## Locating the biaxial strain in the (001) plane at which CaCdO2 (P4/mmm) attains a given maximum zone-centre phonon frequency without LO shift

We sought the biaxial strain in the (001) plane at which the maximum zone-centre phonon frequency without LO shift of CaCdO2 (P4/mmm) reaches 399.5 cm⁻¹ to within 2.0 cm⁻¹, using PBE calculations in VASP. Runs are available at 0, +1.2, +2.4 and +3.6 % and at no other settings.

The first calculation, at +1.2 %, gave 389.7 cm⁻¹. The result lies below the target. To establish the trend, a second point was calculated at +3.6 %, giving 411.1 cm⁻¹. The last two results, joined by a straight line, point to about +2.3 %. A calculation at the nearest available setting, +2.4 %, gave 400.6 cm⁻¹. The result is within the tolerance, and no further runs were needed. In total the search took three runs.